What we want is the thickness of a hydrogen-capped film with (11-20) faces at which SiGe3 (P3m1) has a band gap of 2.03 eV, give or take 0.06 eV. To find it, we run HSE06 calculations in VASP 6.6.1. One thing to keep in mind is that the structures were relaxed beforehand with a different method, PBE. Before guessing, remember that the setting can only be 6, 8, 10 and 12 Å, because those are the runs we are able to do.

We start at 6 Å and get 2.62 eV. Look at where we started: an end of the range, and the value was already too high. Only one direction is left, so we go to 10 Å, which gives 1.76 eV.

Now we've bracketed it somewhere between 6 Å and 10 Å. The next run is at 8 Å, between the two, and gives 2.06 eV. Here the result is inside the tolerance, and the search is done after three runs.